The question here is which of 16 crystals that contain indium has an effective hole mass of 2.122 mₑ, within 0.090 mₑ, with the effective hole mass calculated for one candidate at a time at the PBE level in GPAW 26.7.0.

Previous calculations have established the minimum direct gap for each candidate, and the table that follows gathers these results.

| candidate | structure | minimum direct gap (eV) |
|---|---|---|
| LiInTeSe | I2_12_12_1 | 1.44 |
| Na2In2S3 | C2/m | 1.36 |
| Cs2InAuBr6 | Pmn2_1 | 0.58 |
| Al3InO6 | R3 | 3.60 |
| YAl2In3N6 | Cm | 0.94 |
| InB3N4 | P-6m2 | 0.41 |
| ZnIn2S4 | spinel | 1.22 |
| InAlN2 | R3m | 0.77 |
| GaIn2AsP2 | Imm2 | 0.34 |
| Mg4NbInO8 | I-4 | 2.71 |
| RbInTe2 | I4/mcm | 1.37 |
| TaInSi2O8 | I-4m2 | 3.85 |
| KInS2 | R-3m | 2.03 |
| Al5InP6 | Cm | 1.87 |
| Zn2In2O5 | P6_3/mmc | 0.76 |
| NaMn2InS4 | I-42m | 1.81 |

For crystals that contain indium, earlier results show that the minimum direct gap and the effective hole mass mostly rise together, with a larger minimum direct gap usually coinciding with a larger effective hole mass, and the search made use of this. ZnIn2S4 is taken as the first candidate and yields 0.983 mₑ. As the result falls short of the target, the search turns to a crystal with a larger minimum direct gap, namely KInS2 (2.03 eV), and obtains 0.719 mₑ. The result for KInS2 has moved away from the target, contrary to the rule of thumb, so the minimum direct gap is evidently not all that matters. As the result falls short of the target, the search turns to a crystal with a larger minimum direct gap, namely TaInSi2O8 (3.85 eV), and obtains 2.495 mₑ. A straight line through the last two points indicates a minimum direct gap of about 3.47 eV, and Al3InO6, whose minimum direct gap of 3.60 eV is the nearest among the rest, returns 2.172 mₑ. Al3InO6 meets the target with 2.172 mₑ, after four runs.